For SeS2 (C2), the biaxial strain in the (010) plane is varied until the minimum direct gap comes to 2.956 eV within 0.030 eV, with each run calculated by PBE0 in PySCF. Relaxation of the structures had been done with PBE+D3(BJ) before this step. For now, the runs are limited to the settings -2, -1, 0, +1 and +2 %.

The search begins at -2 %, which gives 3.381 eV. Starting from an end setting gave a result that is too high. The search therefore proceeds in the one direction left open, to 0 %, where the result is 3.095 eV. Using a straight line through the two latest results gives about +1.0 %, and the run at +1 %, the nearest setting, gives 2.940 eV. Here the result falls within the tolerance around the target 2.956 eV, and the search ends.